We search for the biaxial strain in the (001) plane that sets the minimum direct gap of Al4As3P (Pmm2) to 1.700 eV within 0.020 eV. Each run uses G0W0@PBE in VASP. We used structures relaxed previously with PBEsol. Calculations are available only at 0, +1, +2 and +3 %.

The first run, at 0 %, gives 2.045 eV. The first run used a setting at one end of the range and gave a value that is too high. Only settings on one side remain. The next run therefore uses +2 %, which gives 1.825 eV. A straight line through the last two runs reaches the target near +3.1 %. The nearest available setting is +3 %. It gives 1.712 eV. The target is met at +3 %, with 1.712 eV. The search used three runs in total.